**Reaching a chosen volume per atom in TiTaMoC3 (P3m1) by adjusting pressure**

At which pressure does the volume per atom of TiTaMoC3 (P3m1) reach 10.49 Å³, within 0.03 Å³? To answer this, calculations with PET-OMat-S in UPET are run at several settings. In answering it, we can draw only on calculations at 0, 4, 8, 12 and 16 GPa, the settings at which runs are possible.

We begin at 0 GPa, where the calculation yields 10.62 Å³.

The result up to this point is too high. It is known that pressure lowers the volume per atom, so the setting has to be shifted accordingly, and with 4 GPa the calculation gives 10.49 Å³. The result is close enough to the target value of 10.49 Å³ to fall within the tolerance, and the search is complete after two runs.